# Adjusting biaxial strain in the (100) plane to reach a set in-plane stress for NbVO4 (Cmmm)

For NbVO4 (Cmmm), the biaxial strain in the (100) plane giving an in-plane stress of -2.461 GPa within 0.500 GPa is sought by calculation (PBE, VASP 6.6.1). Settings that can be run are limited to -1, -0.5, +0.5 and +1 %.

Initial setting +0.5 %. Result: 2.236 GPa. So far the value is too high. The next run uses -1 %, chosen because more stretching needs more tensile stress. It gives -4.971 GPa. The last two runs, joined by a straight line, put the target near -0.48 %. At -0.5 %, the nearest setting, the result is -2.402 GPa. The target was -2.461 GPa, and this result is within tolerance. Done.

Runs, in chronological order:

| strain (%) | in-plane stress (GPa) |
|---|---|
| 0.5 | 2.236 |
| -1 | -4.971 |
| -0.5 | -2.402 |